I ask at which thickness of a film with (110) faces the work function of InPd (CsCl type) reaches 4.51 eV, within 0.01 eV, and answer it with PBEsol calculations in Quantum ESPRESSO. Calculations can be done at 6.9, 9.2, 11.5 and 13.8 Å and at no other settings.

A first calculation at 9.2 Å yields 4.57 eV.

This lies too high, but from one point I cannot tell which way the setting should move. A second run at 6.9 Å gives 4.51 eV.

With this value inside the tolerance, the search is complete after two runs.